### Searching crystals that contain copper for a wanted density of states near the Fermi level

The task is to find, among 8 crystals that contain copper, a crystal with a density of states near the Fermi level of 0.76 states/eV per atom give or take 0.02 states/eV per atom. We work through the candidates one by one, using optB88-vdW in CP2K 2026.2. All calculations start from crystal structures relaxed with PBE.

The following table gives the known mean atomic mass for every candidate.

\begin{tabular}{lr}
\hline
candidate & mean atomic mass (u) \\
\hline
GaNiCuPd (F-43m) & 74.6 \\
CaLaCu4Ge4 (C2/m) & 72.4 \\
Hf2CuPt (P4/mmm) & 153.9 \\
Cu3Se2 (P-42\_1m) & 69.7 \\
In3Cu2Au2Sn (Pmm2) & 123.0 \\
AlGaCo2Cu2As2 (Pm) & 61.4 \\
ZnNiCu2 (P4/mmm) & 62.8 \\
LiCuH2 (P4/mmm) & 18.1 \\
\hline
\end{tabular}

Among crystals that contain copper, a higher mean atomic mass usually goes with a higher density of states near the Fermi level, according to earlier results. This helps us decide which candidate to try next. We begin with GaNiCuPd, which gives 0.53 states/eV per atom. That is too low, so next we take a crystal with a higher mean atomic mass: In3Cu2Au2Sn, whose mean atomic mass is 123.0 u. It gives 0.33 states/eV per atom. The result for In3Cu2Au2Sn moved away from the target, against the rule of thumb, so mean atomic mass is not all that matters. The search goes on. We are too low, which points to a crystal with a higher mean atomic mass. With 153.9 u, Hf2CuPt fits, and it gives 0.75 states/eV per atom. That makes this crystal the one we wanted, and the search is done.